# Tuning the longitudinal speed of sound of GeSn2Te4 (C2/m) by share of Te replaced by Se

At what share of Te replaced by Se does GeSn2Te4 (C2/m) have a longitudinal speed of sound of 2.919 km/s, to within 0.010 km/s? I find out with calculations in the unnamed code, using PBEsol. Only the settings 0, 25, 50, 75 and 100 % are open to calculation.

Beginning with 50 %, I get 3.254 km/s. This lies too high, but from one point I cannot tell which way the setting should move. A second run at 100 % gives 3.422 km/s. Since the last step led away from the target, the next run is at 0 %, on the other side. It gives 2.926 km/s. With this value inside the tolerance, the search is complete after three runs.